For AlGa2InS6 (Cm), we look for the strain along [010] under uniaxial stress that gives a volume per atom of 20.788 Å³ within 0.010 Å³, using PET-OMat-S calculations in UPET. Runs are possible only at -1.5, -0.75, 0, +0.75 and +1.5 %, and the search therefore stays within this set.

The first run, at 0 %, gives 20.848 Å³. So far the value is too high. We know that stretching a crystal usually gives it more volume. The next run therefore uses -1.5 % and returns 20.745 Å³. A straight line through the two latest runs points to about -0.87 %. The closest available setting, -0.75 %, returns 20.790 Å³. That meets the tolerance, so no further run is needed.